The question is this. At which pressure does the mean nearest-neighbour distance of ZnSe (zinc blende) reach 2.4293 Å, within 0.0010 Å? We answer it with calculations using Stillinger-Weber in LAMMPS. Runs can only be made at 0, 0.5, 1, 1.5 and 2 GPa.

At 0 GPa, the starting point, the value comes out as 2.4548 Å. Here the result is too high. Since pressure usually brings the atoms closer together, we can tell where to look rather than guess. The next run uses 0.5 GPa, and it yields 2.4482 Å.

A linear estimate from the last two runs puts the target at about 1.93 GPa. The closest setting we can use is 2 GPa, and it gives 2.4299 Å. The run at 2 GPa gives 2.4299 Å, which is close enough to 2.4293 Å. The search ends after three runs.